Which biaxial strain in the (100) plane brings the in-plane stress of Si3Sn2 (Imm2) to 0.68 GPa, within 0.10 GPa? Calculations with PBEsol, done in VASP, settle this. The available settings are -1, -0.5, +0.5 and +1 %. No other setting can be run.

At -1 %, the first run gives -1.46 GPa. The value is too low. We know that more stretching needs more tensile stress. So we move to -0.5 %. The result is -0.71 GPa. A linear estimate from the last two runs gives about +0.43 %. The run is made at +0.5 %, the nearest setting. Result: 0.69 GPa. The result is close enough to the target. No further run is needed.